The problem is to find which of 15 crystals that contain bismuth has a minimum direct gap of 1.7 eV, within 0.1 eV. The minimum direct gap is calculated with LDA in GPAW, for one candidate at a time.

We begin from the values of mean nearest-neighbour distance found in earlier calculations, which are given for each candidate in the table.

```
candidate      structure  mean nearest-neighbour distance (Å)
NbRuBi      half-Heusler                                2.677
LuBi2IO4          P4/mmm                                2.387
Cs2AgBiCl6         Fm-3m                                2.812
LuBi2ClO4         P4/mmm                                2.344
Al2BiSb            P-4m2                                2.669
BaLiBi          P6_3/mmc                                3.097
Ba2TaBiO6          Fm-3m                                2.205
ScAl2BiO6          I-42m                                1.950
TiCoBi      half-Heusler                                2.549
Bi2TeSe2            R-3m                                2.921
KTi2BiO6           Fm-3m                                2.083
Cs2AgBiBr6         Fm-3m                                2.944
BiSbTeSe2            R3m                                2.881
GaBiTeO6            P312                                1.971
Cs2AgBiF6          Fm-3m                                2.436
```

For crystals that contain bismuth, earlier results indicate that the minimum direct gap is mostly smaller where the mean nearest-neighbour distance is larger. The choice of candidate is guided accordingly.

The first candidate is Bi2TeSe2. Its minimum direct gap comes out as 0.4 eV.

This is too low, so a crystal with a smaller mean nearest-neighbour distance is taken next: LuBi2IO4, with a mean nearest-neighbour distance of 2.387 Å. It gives 1.9 eV.

From a linear estimate based on the last two results, the target should lie at a mean nearest-neighbour distance of about 2.458 Å. The nearest candidate left is Cs2AgBiF6 (2.436 Å), which gives 3.2 eV.

For Cs2AgBiF6, the value moved away from the target rather than toward it. The mean nearest-neighbour distance is therefore not the only factor, and the search goes on. As the result is too high, we proceed to BiSbTeSe2, whose mean nearest-neighbour distance of 2.881 Å is larger. The calculation gives 0.2 eV.

Assuming a straight-line relation between the last two results, we arrive at a mean nearest-neighbour distance of about 2.659 Å. Taking Al2BiSb, at 2.669 Å the nearest remaining, we find 0.7 eV.

Since the value is too low, the next candidate should have a smaller mean nearest-neighbour distance. We choose TiCoBi (2.549 Å), which gives 1.7 eV.

This crystal is therefore the one sought, and the search ends here.